# Finding a crystal with a chosen band gap among crystals of 5 elements

The aim is to find which of 15 crystals of 5 elements has a band gap of 3.5 eV, within 0.2 eV. The band gap is calculated for one candidate at a time with PBEsol in CP2K. All structures used here had first been relaxed with r2SCAN.

The following table gives the known mean atomic mass of each candidate.

```
candidate,structure,mean atomic mass (u)
Nb3Ru3Si2GeSn,Pm,83
MgCdSi4Sn2O12,C2,34
BaCaZrTiO6,P4mm,41
NaSrCO3F,P-6m2,27
BaCaZrHfO6,I-4,54
NiPdIrRuSi8,P2/m,57
Cs2InAgCl2F4,I4/mmm,64
BaZrHfSnO6,I-4,62
BaSrZrGeO6,F-43m,48
CdCu2SiSeS3,Cm,55
K3NaTeSeO8,P3m1,34
CsKPO3F,Pnma,39
Sr2Al3Ge3PbH3,R3,57
Hf2TiNb2C2N3,Imm2,66
BaSrZrPbO6,F-43m,62
```

For crystals of 5 elements, earlier results show that a higher mean atomic mass mostly goes with a smaller band gap, and the choice of candidates followed this trend.

1. The first calculation, for NiPdIrRuSi8, gives 0.0 eV.
2. The value lies below the target. The next candidate, NaSrCO3F, has a lower mean atomic mass of 27 u and gives 3.5 eV.

The search stopped here, since this crystal gives the required value within the tolerance.